The maximum zone-centre phonon frequency without LO shift across crystals that contain oxygen: finding a match

We search 9 crystals that contain oxygen for a maximum zone-centre phonon frequency without LO shift of 587 cm⁻¹, allowing a deviation of 10 cm⁻¹. The calculations, one candidate at a time, use SevenNet-l3i5 in SevenNet 0.13.0. From earlier calculations we know the bulk modulus of each candidate, and these values are collected in the table that follows.

```
candidate   structure  bulk modulus (GPa)
MgZnO2           P3m1              120.04
LaGa3B4O12        R32              163.21
Sc2CoRuO6        C2/m               87.49
RbNb4O5F       P4/mmm              141.12
Mg2ZnGeO4        P4mm               40.49
Mg2Pt3O8         R-3m              117.46
CdCuO2         P4/mmm              131.56
Ba2ScSnO6       Fm-3m              130.56
Na2TaNbO6      P4/mmm              186.80
```

Since earlier results for crystals that contain oxygen show that those with a higher bulk modulus mostly have a higher maximum zone-centre phonon frequency without LO shift, we let the bulk modulus guide our choice.

Our first choice is MgZnO2. Its maximum zone-centre phonon frequency without LO shift is 509 cm⁻¹.

That falls short of the target, so we move to CdCuO2, which has a higher bulk modulus of 131.56 GPa. The calculation gives 584 cm⁻¹.

This matches the target of 587 cm⁻¹, so the search stops after two runs.